At which biaxial strain in the (001) plane does the strain normal to the plane of BaSrZr2O6 (Pmm2) reach 0.57 %, within 0.10 %? PBE calculations in the unnamed plane-wave code answer this. Only the settings -1.5, -0.75, +0.75 and +1.5 % can be computed.

Run one, at +0.75 %: -0.48 %. It is known that a crystal that is stretched in a plane usually gets thinner across it. The value so far is too low, so the search continues with -0.75 %, which yields 0.61 %. This matches the target within the tolerance. The search ends here, after two runs.